The question addressed here is what biaxial strain in the (010) plane gives Ga6As5P (Cm) a density of 5.211 g/cm³, allowing a deviation of 0.010 g/cm³. It is answered by calculations with PBEsol in VASP. Calculations are available only at -3, -2, -1 and 0 %.

The first run, at 0 %, gives 5.134 g/cm³. The result up to this point is too low. Given that stretching a crystal usually lowers its density, the setting -2 % is taken next, and it gives 5.281 g/cm³.

A linear estimate from the last two results places the target near -1.0 %, so the next run is made at -1 %, yielding 5.208 g/cm³. This agrees with the target of 5.211 g/cm³ within the tolerance, and the search ends after three runs.